**Pressure of CdSe (rock salt) as a function of volume per atom**

For CdSe (rock salt), the volume per atom is sought at which the pressure equals 1.1 GPa, within 0.2 GPa. Calculations with PBE0, carried out in VASP, provide the answer. Only the settings 22.788, 22.978, 23.263 and 24.687 Å³ are accessible to calculation.

A first calculation at 24.687 Å³ yields −3.9 GPa. At this stage the result is too low. It is known that a smaller volume means a higher pressure, and the search therefore moves to 22.978 Å³, where the value is 0.5 GPa. On a linear estimate from the preceding two runs, the target should be met near 22.74 Å³. The next run is at 22.788 Å³, the nearest setting available, and gives 1.1 GPa. This result agrees with the target of 1.1 GPa within the tolerance, and the search ends after three runs.